At which share of Re replaced by Fe does the volume per atom of TiRe (CsCl type) come to 12.807 Å³, within 0.100 Å³? Calculations with PBEsol in VASP 6.6.1 answer this. Runs are possible at 0, 25, 50, 75 and 100 % and at no other setting.

A first run at 25 % gives 14.194 Å³. The value is too high, and a single run does not indicate the direction. A second run at 50 % therefore follows, and it gives 13.674 Å³. A straight line through the last two runs reaches the target at about 92 %. The nearest available setting is 100 %, which gives 12.354 Å³. The straight line through the last two points crosses the target at about 83 %. Running at 75 %, the closest available setting, gives 13.053 Å³. No available setting meets the tolerance. The target of 12.807 Å³ lies between the results for the neighbouring settings 75 % and 100 %, but neither result is close enough. The nearer one is 75 %, at 13.053 Å³. A straight line between the two results reaches 12.807 Å³ at about 84 %.